Here we search 14 crystals that contain germanium for a Young's modulus of 150.5 GPa, allowing 9.0 GPa. The calculations use PET-OMAD-S in UPET 0.3.1 and treat one candidate at a time.

The following table gives the volume per atom for each candidate, as obtained in earlier calculations.

| candidate | structure | volume per atom (Å³) |
|---|---|---|
| CaInGe | P-62m | 23.945 |
| Ta4Si3Ge | Cmmm | 15.670 |
| Ge5SnC6 | Cm | 12.542 |
| Mg2Ge | P4/nmm | 20.226 |
| TiVGe4 | F222 | 14.861 |
| ZrSiGeC | R3m | 18.327 |
| NbGe2 | P6_222 | 15.872 |
| K4Na4SiGe3As8 | C2 | 27.552 |
| Ge4SnPb4C | R3m | 28.285 |
| NiSiGe | half-Heusler | 14.099 |
| ZrTiGe2 | P-6m2 | 18.393 |
| Ge3As4 | Fd-3m | 22.097 |
| Si7GeSn4 | Pm | 24.483 |
| Ti3MoSi2Ge2 | Pmm2 | 14.946 |

To choose among the candidates, we use a trend seen in earlier results for crystals that contain germanium: those with a larger volume per atom mostly show a lower Young's modulus. The calculation for TiVGe4 comes first and gives 222.7 GPa. Since the value is too high, the next candidate should have a larger volume per atom. We take ZrTiGe2, with 18.393 Å³, which gives 153.2 GPa. This crystal is the one we were looking for, so the search ends here.